Suppose we want the mean nearest-neighbour distance of TlBAsP (R3m) to be 2.1250 Å, within 0.0020 Å. At which biaxial strain in the (11-20) plane does this happen? We find out through calculations with PET-OMAD-S, run in UPET. Only -3, -2, -1 and 0 % are available as settings for the runs, and any answer must be chosen from among them.

To get started, we calculate at 0 % and obtain 2.1480 Å.

Because the current value is too high, we need to push it the other way. Here a basic physical fact helps: stretching a crystal usually moves its atoms apart. Following it, we choose -2 % and obtain 2.1250 Å. The result lies within the tolerance, which means the search is finished. Reaching 2.1250 Å took two runs.